### Adjusting biaxial strain in the (110) plane to reach a target volume per atom for SnPb4Se2S3 (I4/mmm)

We sought the biaxial strain in the (110) plane at which the volume per atom of SnPb4Se2S3 (I4/mmm) reaches 27.609 Å³, within 0.090 Å³, using PBEsol calculations in VASP 6.6.1. Runs are available at 0, +1.2, +2.4 and +3.6 % and at no other settings.

At 0 %, the calculated value is 26.420 Å³. The current value is too low. As stretching a crystal usually gives it more volume, the appropriate next setting is +2.4 %, and this yields 27.603 Å³. This meets the target within the tolerance, and the search is therefore complete.